Search among crystals of space group P3m1 that contain oxygen for a given Debye temperature

The task is to find which of 13 crystals of space group P3m1 that contain oxygen has a Debye temperature of 224.29 K, within 9.00 K. The Debye temperature is calculated for one candidate at a time with PET-OMat-S in UPET.

The following table gives the known mean atomic mass of each candidate.

```
candidate,mean atomic mass (u)
Mg3CdO4,31
Mg4SiGeO8,23
MnZn3Cd2O6,48
ZnCd2CuO4,52
CdCuO2,52
Ca2MgCdO4,35
MnZn2CdO4,45
Zn2CdCuO4,46
MgCdCu2O4,41
MgCdCo2O4,40
CdCu3O4,46
Zn3Cd2CuO6,48
MgZn3Cd2O6,45
```

Previous results for crystals of space group P3m1 that contain oxygen point to an opposing tendency, namely that a higher mean atomic mass mostly accompanies a lower Debye temperature. This informs the choice.

First, Zn2CdCuO4 was calculated, giving 310.46 K. As the value is too high, the search moved to a higher mean atomic mass, choosing CdCuO2 (52 u). The calculation gave 221.72 K. CdCuO2 gives 221.72 K, which satisfies the target of 224.29 K. This concludes the search, which required two runs.